# Minimum direct gap of SiGe5N8 (F-43m) as a function of biaxial strain in the (001) plane

Target: a minimum direct gap of 1.684 eV for SiGe5N8 (F-43m), within 0.010 eV. Setting: biaxial strain in the (001) plane. Method: PBEsol in GPAW 26.7.0. The available settings are limited to -3, -2, -1 and 0 %.

At 0 %, the first result is 1.919 eV.

Run one used an extreme setting, and its value was too high. That leaves settings on one side only, and -2 % comes next, giving 1.767 eV.

A straight line through the last two runs reaches the target at about -3.1 %. The nearest available setting is -3 %, which gives 1.686 eV.

Close enough to 1.684 eV, so no further runs are needed.